We searched for the biaxial strain in the (001) plane at which the in-plane stress of CdSb (Pbca) equals -1.5 GPa to within 0.1 GPa. All runs used LDA as implemented in VASP 6.6.1. Calculations are available only at -1.5, -0.75, +0.75 and +1.5 %.

The starting point was -0.75 %, which gave -0.7 GPa. So far the result is too high. It is known that more stretching needs more tensile stress. The search therefore moves to -1.5 %. There the value is -1.5 GPa. This meets the tolerance. In total, the search required two runs.